Tuning the band gap of PbBi2Se4 (single layer) by strain along the line at right angles to a shortest lattice vector under uniaxial stress

We ask at which strain along the line at right angles to a shortest lattice vector under uniaxial stress the band gap of PbBi2Se4 (single layer) reaches 1.146 eV, within 0.010 eV. r2SCAN calculations in GPAW 26.7.0 answer this. Calculations are available only at 0, +1, +2 and +3 %.

Run one uses +3 % and gives 0.998 eV. The search began at an end of the available settings. That result falls short of the target. The next candidate is +2 %, on the only side left. It yields 1.078 eV. Drawing a straight line through the last two results points to about +1.2 %. At the nearest setting, +1 %, the result is 1.151 eV. The result lies within the tolerance. The search ends after three runs.

Below, the runs appear in the order in which they were carried out.

```
strain (%)  band gap (eV)
3                   0.998
2                   1.078
1                   1.151
```